We want the thickness of a film with (11-20) faces at which MgZnCdO3 (P3m1) has a minimum direct gap of 1.441 eV, to within 0.020 eV. To find it we run PBEsol in GPAW 26.7.0 at several settings. Calculations can be done at 5, 6.6, 8.3 and 10 Å, and at no other setting.

We start at 8.3 Å and get 1.279 eV. That is too low, and a single run does not tell us which way to go, so we make a second run at 5 Å. It gives 1.647 eV. The target lies between the results at 5 Å and 8.3 Å, so the next run is at 6.6 Å, between the two. It gives 1.443 eV. This is close enough to the target of 1.441 eV, and the search stops after three runs.